Calculations with HSE06@PBE in GPAW are carried out at several settings of biaxial strain in the (001) plane in order to determine where the band gap of MgSiN2 (I-42d) reaches 4.743 eV, within 0.003 eV. The atomic positions and cell parameters were fixed at the result of a preceding relaxation with PBEsol. Runs can be carried out at -2.4, -1.2, 0, +1.2 and +2.4 % only.

A first calculation is carried out at 0 %. It gives 4.783 eV.

The result lies above the target. To establish which way the value moves, a further run is made at −2.4 %. It yields 4.742 eV. The result matches the target within the tolerance, and the workflow stops after two runs.